Question: at which shear strain between [1-100] and [11-20] does the mean nearest-neighbour distance of WC (WC type) reach 2.1870 Å, within 0.0006 Å? I answer it with PBEsol calculations in the unnamed plane-wave code. My calculations are restricted to 0, +1.2, +2.4 and +3.6 %, so the answer has to come from those runs.

Starting point: 0 %, giving 2.1909 Å. With the first run at an end of the range and its value too high, only settings on one side remain. I tried +2.4 % and got 2.1836 Å. From a straight line through the last two runs the target should lie at about +1.3 %. At +1.2 %, the closest I can use, I get 2.1872 Å. Close enough to 2.1870 Å. I stop the search after three runs.